Which strain along [001] under uniaxial stress gives Ba2TiSnO6 (P4/mmm) a volume per atom of 14.11 Å³, within 0.01 Å³? Runs with PBE in VASP 6.6.1 are carried out until this is settled. The setup permits calculations at 0, +1, +2 and +3 %, and no other values can be chosen.

At +1 %, the calculation yields 13.96 Å³. Because the current value is too low and stretching a crystal usually gives it more volume, the setting is moved accordingly. The run at +3 % gives 14.11 Å³. With this value the target of 14.11 Å³ is met within the tolerance, and the search is finished.